**The thickness of a film with (11-20) faces at which InAgO2 (R-3m) reaches a chosen band gap**

For InAgO2 (R-3m), the band gap is to be brought to 0.651 eV, within 0.010 eV, by choosing the thickness of a film with (11-20) faces. Calculations with PBEsol in Quantum ESPRESSO 7.5 at different settings settle the question. Calculations are available only at 4.9, 6.6, 8.2 and 9.9 Å, so the answer has to be chosen from among these settings.

A first calculation at 6.6 Å yields 0.544 eV. The result falls short of the target, and one run cannot tell us which way to go. A second run at 8.2 Å gives 0.462 eV. This moved away from the target, so we turn round and try 4.9 Å, on the other side, obtaining 0.658 eV. This meets the target of 0.651 eV within the tolerance, which ends the search.